**Candidates among indium vacancies for a required defect formation energy**

Among 8 indium vacancies, a crystal with a defect formation energy of 5.1 eV (tolerance 0.3 eV) is sought. Candidates are calculated one after the other with LDA using VASP. The table below lists the candidates together with their maximum shift of a host atom, as obtained in earlier calculations.

<table>
<tr><th>candidate</th><th>crystal structure</th><th>defect</th><th>max. shift of a host atom (Å)</th></tr>
<tr><td>InBP2</td><td>R3m</td><td>In vacancy, cell of 27 atoms</td><td>0.59</td></tr>
<tr><td>AlGaIn4N6</td><td>P3m1</td><td>In vacancy (site 3 of 4), cell of 35 atoms</td><td>0.18</td></tr>
<tr><td>ZnIn2S4</td><td>spinel</td><td>In vacancy, cell of 27 atoms</td><td>0.26</td></tr>
<tr><td>AlGaIn4As6</td><td>Cm</td><td>In vacancy (site 1 of 4), cell of 35 atoms</td><td>0.46</td></tr>
<tr><td>InN</td><td>wurtzite</td><td>In vacancy, cell of 35 atoms</td><td>0.30</td></tr>
<tr><td>In2Ge2O7</td><td>Fd-3m</td><td>In vacancy, cell of 43 atoms</td><td>0.12</td></tr>
<tr><td>InSb</td><td>zinc blende</td><td>In vacancy, cell of 31 atoms</td><td>0.50</td></tr>
<tr><td>AlIn3O6</td><td>R3</td><td>In vacancy (site 3 of 3), cell of 39 atoms</td><td>0.19</td></tr>
</table>

Among indium vacancies, those with a larger maximum shift of a host atom have mostly been found to have a lower defect formation energy. The choice is guided accordingly.

A first calculation is made for the In vacancy in AlGaIn4As6, giving 3.2 eV. As the value lies below the target, the In vacancy in ZnIn2S4 is selected, having a smaller maximum shift of a host atom of 0.26 Å. It gives 5.1 eV. The search is ended here, since this crystal is the one sought. It was found after two runs.